The biaxial strain in the (001) plane at which the mean nearest-neighbour distance of Fe2Co3Pt3 (P4mm) reaches 2.485 Å within 0.001 Å is sought. It is determined by EAM calculations with LAMMPS 22 Jul 2025. Runs are restricted to 0, +0.8, +1.6 and +2.4 %, and no other settings can be used.

At 0 %, a value of 2.501 Å is obtained. The opening run at the outermost setting gave too high a value. The search was accordingly continued on the only side left, with +0.8 %, for which 2.493 Å was obtained. The linear estimate based on the last two runs is +1.60 %. Taking the nearest available setting, +1.6 %, yields 2.485 Å. This result lies within the tolerance of the target value, so no further runs were made.